Among 9 crystals of space group P4_2/nmc, one with a density of 4.881 g/cm³, to within 0.100 g/cm³, is sought. Each candidate is calculated in turn with LDA in CP2K. The table lists the known mean atomic mass of every candidate.

```
candidate	mean atomic mass (u)
Zn3P2	51.6
Zn3As2	69.2
Zn3Sb2	87.9
SnO2	50.2
ZrSe2	83.1
Mg4OF6	20.7
Ca4OF6	26.4
TiO2	26.6
ZrO2	41.1
```

Among crystals of space group P4_2/nmc, a higher mean atomic mass has mostly gone with a higher density in earlier results. The search uses this to pick the next candidate. First, ZrSe2 is calculated: 6.050 g/cm³. The result exceeds the target. Zn3P2, whose mean atomic mass is lower at 51.6 u, follows and gives 4.904 g/cm³. This crystal meets the target of 4.881 g/cm³, so the search stops here.